Using PET-OMAD-S in UPET 0.3.1, runs at several settings of share of Zn replaced by Mg are made until the volume per atom of Zn2Ag (P6_3/mmc) lies within 0.3 Å³ of 18.9 Å³. Only the following settings are available: 0, 25, 50, 75 and 100 %.

At 25 %, the first run gives 15.8 Å³.
Too low so far. A second run at 0 %, needed to see the direction, gives 14.7 Å³.
A straight line through the last two runs reaches the target at about 95 %. The nearest available setting is 100 %, which gives 20.2 Å³.
By a linear estimate from the last two runs, the target lies near 76 %. The closest setting available, 75 %, gives 18.7 Å³.
Here the result meets the target of 18.9 Å³ within the tolerance, and the search is finished.

For reference, here are all the runs in the sequence in which they were made.

\begin{tabular}{lr}
\hline
share replaced (\%) & volume per atom (Å³) \\
\hline
25 & 15.8 \\
0 & 14.7 \\
100 & 20.2 \\
75 & 18.7 \\
\hline
\end{tabular}